The question considered here is which of 12 crystals that contain molybdenum has a density of 8.52 g/cm³, within 0.10 g/cm³. The density is calculated for one candidate at a time with CHGNet 0.3.0+D3(BJ) in the chgnet package. The candidates, together with their known mean atomic mass, are as follows:

| candidate | structure | mean atomic mass (u) |
|---|---|---|
| ZrMoO5 | Pm | 38.17 |
| MoSeS | Pm | 68.99 |
| W2Mo2Se3S5 | P3m1 | 79.73 |
| WMoSe2S2 | P3m1 | 83.64 |
| MoSe2 | R3m | 84.63 |
| Ta2Mo2O11 | R-3m | 48.65 |
| WMoSe4 | P-3m1 | 99.28 |
| W3MoSe5S3 | P3m1 | 94.88 |
| Cs2LiMoF6 | Fm-3m | 48.27 |
| MoS2 | R3m | 53.36 |
| W3MoSe6S2 | P3m1 | 98.78 |
| WMoS4 | P-3m1 | 68.01 |

The choice follows a trend seen in earlier results for crystals that contain molybdenum, in which a higher mean atomic mass mostly goes with a higher density.

1. The first candidate is ZrMoO5, for which the density comes out as 4.55 g/cm³.
2. This is too low, so a crystal with a higher mean atomic mass is taken next: W3MoSe5S3, whose mean atomic mass is 94.88 u. It gives 8.32 g/cm³.
3. According to a linear estimate, a mean atomic mass of approximately 97.89 u should meet the target. The nearest of the remaining crystals is W3MoSe6S2, whose mean atomic mass is 98.78 u, and the calculation gives 8.48 g/cm³.

Since this result is within the tolerance, the crystal in question is the one looked for.